Here the strain along [11-20] under uniaxial stress is varied until the uniaxial stress of NbMoS4 (P-6m2) lies within 0.30 GPa of -2.87 GPa. Every run uses PBE+D3(BJ) and the program VASP 6.6.1. Runs are available at -1.5, -0.75, +0.75 and +1.5 % only, so the answer must be sought among these settings.

Starting at +1.5 %, the result is 2.64 GPa.

It is known that more stretching needs more tensile stress. With the present result too high, that points us towards -0.75 %, and the calculation there gives -1.37 GPa.

A linear estimate from the last two runs puts the target at roughly -1.59 %. The nearest setting we can use is -1.5 %, and there the result is -2.87 GPa.

This meets the target of -2.87 GPa within the tolerance, and the search ends after three runs.